# In4As3P (Amm2): the share of In replaced by Al needed for a target longitudinal speed of sound

At which share of In replaced by Al does the longitudinal speed of sound of In4As3P (Amm2) reach 4.0 km/s, within 0.1 km/s? SevenNet-l3i5 calculations in SevenNet 0.13.0 answer this. No setting other than 0, 25, 50, 75 and 100 % can be run.

Starting at 75 %, the value is 5.3 km/s. The value lies above the target. With one point the direction is unknown, so a second run follows at 25 %, giving 4.4 km/s. A straight line through the last two runs reaches the target at about 3 %. The nearest available setting, 0 %, gives 4.0 km/s. This matches the target within the tolerance. The search ends here, after three runs.